# Which strain along [111] under uniaxial stress gives HfW2 (cubic Laves) the wanted uniaxial stress

The goal is to find the strain along [111] under uniaxial stress at which the uniaxial stress of HfW2 (cubic Laves) comes to -1.6 GPa, give or take 0.3 GPa. The tool for this is PBEsol, run in the unnamed plane-wave code. Runs were possible at a fixed set of values, namely -1, -0.5, +0.5 and +1 %.

The search begins at +1 %, which gives 2.8 GPa.

The result is too high. Basic physics says that more stretching needs more tensile stress. This makes -0.5 % the sensible next setting. It returns -1.4 GPa. It lies within the tolerance of the target. No further run is needed.